We look for the biaxial strain in the (001) plane at which FeCoTeSe (Pmm2) has a density of states near the Fermi level of 0.667 states/eV per atom, within 0.006 states/eV per atom, using rev-vdW-DF2 calculations in VASP 6.6.1. Calculations are available only at the following settings: -2.25, -1.5, -0.75 and 0 %.

Starting at -0.75 %, the run gives 0.575 states/eV per atom. This is too low, and one run does not show which way to go. A second run at -1.5 % gives 0.614 states/eV per atom. From the last two runs, a linear estimate gives about -2.52 %. The closest available setting, -2.25 %, yields 0.664 states/eV per atom. The search is complete, since the result now meets the target of 0.667 states/eV per atom within the tolerance. It used three runs.